The question is which share of Zn replaced by Cd gives MgZn3O4 (Amm2) a lattice parameter b of 8.40 Å, within 0.04 Å. Runs at several settings with MACE-MPA-0 in MACE 0.3.16 answer it. For reference, the available settings are 0, 33.3, 66.7 and 100 %, and no others.

We begin at 0 %, which gives 7.91 Å.

Since the first run already used the outermost setting and fell short, only one side of the range is left to try. With 33.3 %, the value comes out at 8.37 Å.

With this, the target of 8.40 Å is reached within the tolerance, and no further runs are needed.